Finding a crystal with a chosen effective hole mass among crystals of four elements

We search 13 crystals of four elements for an effective hole mass of 0.691 mₑ, within 0.070 mₑ. Each candidate needs its own calculation. These use PBE in VASP 6.6.1. The atomic positions and cells had already been relaxed with PBEsol. Earlier calculations give the band gap of every candidate. These values are listed below.

```
candidate,band gap (eV)
AlGaIn2S6 (R3),1.01
Al2Ga2BiAs3 (Fmm2),0.32
HfCd2SnO6 (P4/m),1.09
Sc3AlGaN5 (Cm),0.65
YSc2AlN4 (P1),0.41
AlIn2SbP2 (Imm2),0.36
YSc2In2N5 (R3m),0.74
RbLiTa2O6 (R32),2.40
CsRbGe2I6 (P4/mmm),0.36
Sr5Ta2Nb2O15 (P-3m1),3.18
MgCd4Te2Se3 (R3m),0.41
TaAlPb2O6 (P4/mmm),1.51
InNi2PO6 (R3),1.10
```

Earlier data on crystals of four elements help here. In these, the effective hole mass is mostly larger where the band gap is larger. This tells us which candidate to try. First comes CsRbGe2I6. The calculated effective hole mass is 0.035 mₑ. Too low. We move to a larger band gap and choose AlGaIn2S6 (1.01 eV). The result is 0.662 mₑ. The tolerance is met. We have found the crystal we were looking for.